PBEsol calculations in VASP 6.6.1 locate the biaxial strain in the (001) plane that gives Li4Ti2SiGeO10 (P-4m2) a mean nearest-neighbour distance of 1.784 Å, within 0.001 Å. The setup permits calculations at 0, +1.2, +2.4 and +3.6 % and at no other settings.

The search begins at +2.4 %, which gives 1.781 Å. The current result is too low, and stretching a crystal usually moves its atoms apart. The search therefore tries +3.6 % next and obtains 1.784 Å. This lies within the tolerance around the target of 1.784 Å, so the search stops after two runs.